This section determines the pressure that brings the volume per atom of NbP (CsCl type) to 14.91 Å³ within 0.02 Å³. The calculations use PBE in the unnamed code. The setting must come from the list -2, -1, 0, 0.3, 0.7, 1.5, 3, 5, 7.5 and 10 GPa, as these are the only values at which a run is possible.

At 0.7 GPa, the starting point, the calculation yields 14.98 Å³.
So far the value is too high. Given that pressure lowers the volume per atom, the search turns to 3 GPa, where the calculation yields 14.81 Å³.
Drawing a straight line through the last two results, we expect the target at about 1.65 GPa. The nearest setting we can use is 1.5 GPa, which yields 14.92 Å³.
This meets the target 14.91 Å³ within the tolerance and ends the search after three runs.

The following table lists every run described above, in the order in which it was made.

| pressure (GPa) | volume per atom (Å³) |
|---|---|
| 0.7 | 14.98 |
| 3 | 14.81 |
| 1.5 | 14.92 |